Which strain along [0001] under uniaxial stress gives Mo2Se3S (P3m1) the wanted volume per atom

Runs with PBE+D3(BJ) in VASP 6.6.1 were used to locate the strain along [0001] under uniaxial stress at which the volume per atom of Mo2Se3S (P3m1) equals 19.09 Å³ to within 0.03 Å³. Runs are restricted to the following settings: 0, +1.2, +2.4 and +3.6 %.

The first run is at +1.2 % and gives 19.29 Å³. So far the value is too high. The next setting follows from the fact that stretching a crystal usually gives it more volume, which points to 0 %. Its result is 19.08 Å³. With this result inside the tolerance, the search is complete after two runs.